# Selecting from crystals of space group P6_222 that contain oxygen by volume per atom

The target is a volume per atom of 13.63 Å³, within 0.40 Å³, among 9 crystals of space group P6_222 that contain oxygen. Each candidate is calculated separately with PBEsol in VASP 6.6.1.

The table lists the known mean atomic mass of every candidate.

```
candidate  mean atomic mass (u)
CaSeO4                    30.51
LaPO4                     38.98
NdPO4                     39.87
SnO2                      50.24
YPO4                      30.65
CO2                       14.67
HfO2                      70.16
CaTeO4                    38.61
TiO2                      26.62
```

The choice is guided by earlier results for crystals of space group P6_222 that contain oxygen: where the mean atomic mass is higher, the volume per atom is mostly larger as well.

For SnO2, the first candidate, the volume per atom is 22.67 Å³.

The value is too high, so CO2 is tried next for its lower mean atomic mass of 14.67 u. It gives 8.10 Å³.

Through the last two results, a straight line meets the target near a mean atomic mass of 28.17 u. TiO2, with 26.62 u, is closest of those left and gives 19.71 Å³.

After three runs, the search ends without a match. The mean atomic mass sought lies between 14.67 u and 26.62 u, and none of the remaining candidates has a value there. The nearest was CO2's, at 8.10 Å³.